Exercise: which of 12 crystals of space group R-3m that contain oxygen has a minimum direct gap of 10.128 eV, within 0.200 eV? The minimum direct gap is calculated with GLLB-SC in GPAW, one candidate at a time. The structures used here come from an earlier relaxation with PBEsol.

The mean atomic mass is known in advance for each crystal. Here are the values.

| candidate | mean atomic mass (u) |
|---|---|
| InCuO2 | 53 |
| InAgO2 | 64 |
| LiAlO2 | 16 |
| Li2TaCo3O8 | 36 |
| HfSnO4 | 60 |
| Rb2Sn2O3 | 65 |
| LiGaO2 | 27 |
| Cu2O | 48 |
| K2CaC2O6 | 22 |
| KLiI2O8 | 36 |
| ZrTiO4 | 34 |
| CaMgO2 | 24 |

Among crystals of space group R-3m that contain oxygen, a higher mean atomic mass mostly goes with a smaller minimum direct gap. This is known from earlier results, and it guides our choice.

The first candidate is K2CaC2O6. Its minimum direct gap comes out as 8.033 eV. The value is below the target. The next candidate should have a lower mean atomic mass. We take LiAlO2, whose mean atomic mass is 16 u. The result is 10.254 eV. This is the crystal sought. We found it after two runs.